For K2Hg3Ge2S8 (C2), we search for the biaxial strain in the (100) plane that gives an in-plane stress of −0.18 GPa within 0.03 GPa, using r2SCAN in VASP. For this question, the data set offers runs at -1, -0.5, +0.5 and +1 % and nowhere else.

The first run, at −1 %, gives −0.34 GPa. Because the value is too low and more stretching needs more tensile stress, the search chooses −0.5 % next. That run returns −0.16 GPa. This value falls within the tolerance of the target, so the search ends here after two runs.